For Zn2Ge2AsP3 (C2), the pressure that gives a lattice parameter a of 11.99 Å within 0.01 Å is determined with MACE-MPA-0, using MACE. Calculations can be carried out at 0, 1.5, 3, 4.5 and 6 GPa and at no other settings.

A value of 12.22 Å results from the initial run at 0 GPa. The value obtained so far is too high. Since pressure usually shortens the lattice parameters, 1.5 GPa was run next, and 12.13 Å was obtained. By linear estimate, the target should be reached at about 3.8 GPa. The next run is therefore made at 4.5 GPa, which gives 11.99 Å. The result is close enough to 11.99 Å, so the search is ended. In total, three runs were made.

The runs are summarized in the following table in order of execution.

| pressure (GPa) | a (Å) |
|---|---|
| 0 | 12.22 |
| 1.5 | 12.13 |
| 4.5 | 11.99 |